# Looking for a target density among crystals of space group P-6m2 that contain silicon

Take 13 crystals of space group P-6m2 that contain silicon. We're looking for a density of 5.49 g/cm³, to within 0.40 g/cm³. We compute one candidate at a time, with PBE in Quantum ESPRESSO 7.5. Here's the mean atomic mass of each candidate. That part is known already.

| candidate | mean atomic mass (u) |
|---|---|
| Ni4SiSn | 63.59 |
| Ti4PdSi | 54.33 |
| Ti2SiPb | 82.75 |
| TiMoSiGe | 61.13 |
| MgIn2SiO6 | 37.80 |
| MgAl2SiO6 | 20.23 |
| Pt7Si4 | 134.35 |
| Sc2CoSiN4 | 29.12 |
| PdIr4Si | 150.56 |
| Sc2CuSiN4 | 29.70 |
| ZrSiO4 | 30.55 |
| MgGa2SiO6 | 28.78 |
| Sc2MnSiN4 | 28.62 |

Earlier results for crystals of space group P-6m2 that contain silicon show a pattern. Those with a higher mean atomic mass mostly have a higher density. We use that to pick the next candidate.

The first run is Sc2CuSiN4, and it gives 4.19 g/cm³. Below target. Next is MgIn2SiO6, whose mean atomic mass is higher, at 37.80 u. We get 5.34 g/cm³. That matches 5.49 g/cm³. This is the one. It took two runs.